Among 15 crystals of space group R-3m, the workflow searches for one with a density of 14.8 g/cm³ within 0.4 g/cm³. The density is obtained from PET-OMat-S calculations in UPET, one candidate at a time. The candidates are listed below together with their mean atomic mass, which does not need to be calculated.

```
candidate   mean atomic mass (u)
V2SiC                         35
In2Fe4Co                      73
Zr3TaC4                       63
LiDySe2                       82
MgGeAs2                       62
Al3Co2                        40
CoPdSe2                       81
GePb4Te5                     154
NdAl4AuGe2                    74
Ti2PN                         35
CuPdGe4                       77
Li4InAgPb2                    83
ZrNb3N4                       53
W2N                          127
Ta3W2C5                       97
```

For crystals of space group R-3m, earlier results indicate that the density is mostly higher where the mean atomic mass is higher. The search uses this to decide which candidate to try.

For the first candidate, W2N, the calculation gives 17.3 g/cm³. To bring the value down, the next candidate should have a lower mean atomic mass. The choice is Li4InAgPb2, at 83 u, which gives 7.0 g/cm³. Because the value is too low, the search turns to Ta3W2C5, which has a higher mean atomic mass (97 u). The calculation gives 14.7 g/cm³. This crystal is the one that was looked for, so the search ends here.